Using PBEsol in GPAW, the volume per atom of Si5Sn2C (Cmm2) is calculated at several values of the strain along [100] under uniaxial stress until it comes to 20.041 Å³, within 0.008 Å³. The available settings are -3, -2, -1 and 0 %. Runs at other values are not possible.

Run 1 is at 0 %. It gives 20.218 Å³. Current value: too high. Because stretching a crystal usually gives it more volume, the search moves toward -1 %. Result: 20.146 Å³. Drawing a straight line through the last two points puts the target near -2.5 %. We run at -2 %, the closest setting, and get 20.046 Å³. Since this lies within the tolerance, the setting is accepted and the search ends.